# Searching silver-doped crystals for a chosen substitution energy

Using PBEsol in VASP, we will calculate the substitution energy of 10 silver-doped crystals one by one until we find one at 0.548 eV, allowing a deviation of 0.100 eV.

Here is the distance to the site's neighbours of every candidate, taken from earlier calculations:

```
candidate,crystal structure,defect,mean distance to neighbours (Å)
CdSnP2,R3m,"Ag-doped, cell of 28 atoms",2.414
Al4CuPt,P4/mmm,"Ag-doped, cell of 24 atoms",2.619
Cs2Mg2I3Br3,P-6m2,"Ag-doped, cell of 30 atoms",2.838
In3Au2Sb,R3m,"Ag-doped, cell of 24 atoms",2.876
Mg3Al2O6,R3m,"Ag-doped, cell of 44 atoms",2.145
ZnCd3Se2S2,P3m1,"Ag-doped, cell of 32 atoms",2.554
MgZn4BeSe6,P3m1,"Ag-doped, cell of 36 atoms",2.546
Al2CdSO3,R-3m,"Ag-doped, cell of 28 atoms",2.218
MgZnCd4S6,P3m1,"Ag-doped, cell of 48 atoms",2.469
CuPd,CsCl type,"Ag-doped, cell of 32 atoms",2.648
```

Among silver-doped crystals, those with a larger distance to the site's neighbours have mostly shown a lower substitution energy in earlier results. That rule guides the choice here.

Starting with Ag-doped Al2CdSO3, the calculation yields 2.041 eV. The value lies above the target. A crystal with a larger distance to the site's neighbours is therefore next: Ag-doped CdSnP2, whose distance to the site's neighbours is 2.414 Å. It gives 0.658 eV. Next, we draw a straight line through the last two results. It meets the target near a distance to the site's neighbours of 2.430 Å, so we take Ag-doped MgZnCd4S6, the closest remaining candidate at 2.469 Å, and get 1.913 eV. Contrary to expectation, Ag-doped MgZnCd4S6 moved the result away from the target. The distance to the site's neighbours alone does not decide the outcome, and the search goes on. Because the result is too high, we choose Ag-doped CuPd, whose distance to the site's neighbours of 2.648 Å is larger. Its result is 0.498 eV. That value is close enough to the target of 0.548 eV, and this crystal is the one the search was after. It took four runs.